## Tuning the density of HfTi4C2N3 (R3m) by biaxial strain in the (0001) plane

This study addressed the biaxial strain in the (0001) plane required for a density of 7.227 g/cm³ in HfTi4C2N3 (R3m), within 0.010 g/cm³. The density was calculated with PBEsol using VASP 6.6.1. Only the settings -1, -0.5, 0, +0.5 and +1 % were available for the calculations.

A first calculation was performed at +1 % and yielded 7.132 g/cm³. The result was too low, so the next setting was taken on the side indicated by the relation that stretching a crystal usually lowers its density. +0.5 % was then calculated, giving 7.183 g/cm³.

A straight line through the last two runs reached the target at about +0.07 %. The nearest available setting, 0 %, gave 7.234 g/cm³. The result was accordingly accepted as matching the target of 7.227 g/cm³, and the search was stopped.